### Selection among crystals that contain gallium by mean nearest-neighbour distance

Problem: from 10 crystals that contain gallium, find a crystal with a mean nearest-neighbour distance of 2.386 Å (tolerance 0.020 Å). The mean nearest-neighbour distance is computed with MACE-MPA-0 in MACE for one candidate at a time. The search is guided by the mean atomic mass, which is known for all candidates:

| candidate | structure | mean atomic mass (u) |
|---|---|---|
| EuAl2GaAs | P3m1 | 70 |
| Ga5AsP4 | R3m | 55 |
| Al2GaInSb3As | Pm | 85 |
| GaPO4 | C222_1 | 27 |
| MnGaNiPt | F-43m | 95 |
| Sr4AlGa3Si4H4 | P3m1 | 44 |
| Al2Ga3InP6 | C2 | 47 |
| Al3GaSb4 | P3m1 | 80 |
| Ga2FeMoGe2 | P-4m2 | 73 |
| GaAlAs2 | F-43m | 62 |

For crystals that contain gallium, earlier results indicate that a higher mean atomic mass mostly goes with a larger mean nearest-neighbour distance. The search uses this relation. For MnGaNiPt, chosen first, the result is 2.619 Å. Since the value exceeds the target, we turn to a crystal with a lower mean atomic mass, Al3GaSb4 (80 u). Its result is 2.686 Å. The result for Al3GaSb4 moved away from the target, contrary to the rule of thumb. The mean atomic mass is therefore not all that determines the result. The search continues. A candidate with a lower mean atomic mass should bring the value down. The next one is GaAlAs2, whose mean atomic mass is 62 u, and it gives 2.478 Å. Linear estimate from the last two results: the target should lie at a mean atomic mass near 54 u. The closest remaining candidate is Ga5AsP4, with 55 u. Its result is 2.392 Å. This matches the target of 2.386 Å within the tolerance. The crystal sought has been found.